# Screening of crystals of space group Pm for density of states near the Fermi level

Calculations with PBE in CP2K are used to search 13 crystals of space group Pm for a density of states near the Fermi level of 0.312 states/eV per atom, within 0.010 states/eV per atom. One candidate is calculated at a time. The crystal structures used here had previously been relaxed with r2SCAN. For all candidates, the mean atomic mass is available in advance, as given in the following table.

| candidate | mean atomic mass (u) |
|---|---|
| Ti2PdIrSi4 | 63.34 |
| Ti3WSi3Ge | 60.54 |
| Pt4Si3Ge | 117.15 |
| Zr2HfMoSi4 | 71.15 |
| Pd2Pt2Si3Ge | 94.99 |
| NbW2CN2 | 83.44 |
| Cu2AgSn | 88.42 |
| ZrTi3Si3Ge | 48.96 |
| AlCu3Ag3Sn | 82.49 |
| HfTi2WSi4 | 71.30 |
| PdPt3Si2Ge2 | 111.64 |
| Hf2V2Si3Ge | 76.97 |
| Ta2NbCN2 | 82.47 |

Earlier results for crystals of space group Pm show that those with a higher mean atomic mass mostly have a lower density of states near the Fermi level. This guides the choice of the next candidate. For Cu2AgSn, the first candidate, the calculated density of states near the Fermi level is 0.245 states/eV per atom. To raise the result, the next crystal has a lower mean atomic mass: Hf2V2Si3Ge, at 76.97 u. Its calculation gives 0.544 states/eV per atom. Drawing a straight line through the two most recent results gives a mean atomic mass of roughly 85.85 u. Among those left, NbW2CN2 (83.44 u) is nearest and yields 0.346 states/eV per atom. After three runs, no untried candidate lies within the expected range of mean atomic mass, which runs from 83.44 u to 88.42 u. The nearest value recorded was 0.346 states/eV per atom, for NbW2CN2. The search therefore ends here without a result.